## Search over biaxial strain in the (0001) plane for a wanted mean nearest-neighbour distance of WSeS (P-6m2)

At which biaxial strain in the (0001) plane does the mean nearest-neighbour distance of WSeS (P-6m2) come to 2.4547 Å, within 0.0009 Å? Calculations with PBE+D3(BJ), run in GPAW 26.7.0, are used to settle this. No runs can be made between the listed settings, which are -2.4, -1.6, -0.8 and 0 %.

At 0 %, the starting point, the result is 2.4616 Å. The latest result is too high. The next setting is taken from the side indicated by the fact that stretching a crystal usually moves its atoms apart, so the search proceeds to -1.6 %, where the value is 2.4520 Å. A linear estimate based on the last two runs gives about -1.15 %, and the run at the nearest available setting, -0.8 %, results in 2.4566 Å. Between -1.6 % and -0.8 %, two neighbouring settings, the result crosses the target of 2.4547 Å, although neither run lands within the tolerance. The workflow reports -0.8 % as the closest, with 2.4566 Å, and notes that interpolating linearly between the two results gives about -1.13 %.

Taken together, the runs described in this section are summarised below in the order in which they were made.

| strain (%) | mean nearest-neighbour distance (Å) |
|---|---|
| 0 | 2.4616 |
| -1.6 | 2.4520 |
| -0.8 | 2.4566 |